To find which of 11 crystals that contain magnesium has a band gap of 1.835 eV within 0.070 eV, I calculated the candidates one by one with PBEsol in VASP. The table below gives the formation energy of every candidate, taken from earlier calculations.

<table>
<tr><th>candidate</th><th>formation energy (eV/atom)</th></tr>
<tr><td>Mg3CdTe4 (P-4m2)</td><td>-0.71</td></tr>
<tr><td>CaYbMg4 (P-6m2)</td><td>-0.10</td></tr>
<tr><td>MgSiSb2 (R3m)</td><td>0.12</td></tr>
<tr><td>Cs2MgPbBr6 (P4/mmm)</td><td>-1.56</td></tr>
<tr><td>MgZn2S3 (C222)</td><td>-1.00</td></tr>
<tr><td>Mg2SbCl (P3m1)</td><td>-0.81</td></tr>
<tr><td>MgCd3Te2SeS (Pmm2)</td><td>-0.61</td></tr>
<tr><td>Mg3Pb5SeS7 (R3m)</td><td>-0.83</td></tr>
<tr><td>MgSb2O6 (P4_2/mnm)</td><td>-1.88</td></tr>
<tr><td>MgMnBi2 (P4/nmm)</td><td>0.13</td></tr>
<tr><td>LiMg14Ti (Amm2)</td><td>0.05</td></tr>
</table>

I picked the next candidate using a trend seen in earlier results for crystals that contain magnesium, where those with a higher formation energy mostly have a smaller band gap. The band gap of Mg2SbCl, the first candidate, is 0.847 eV. The value is below the target. Moving to a lower formation energy, I calculated Cs2MgPbBr6, whose formation energy is -1.56 eV/atom, and found 1.827 eV. That is within the tolerance of the target, and I stopped the search at this crystal.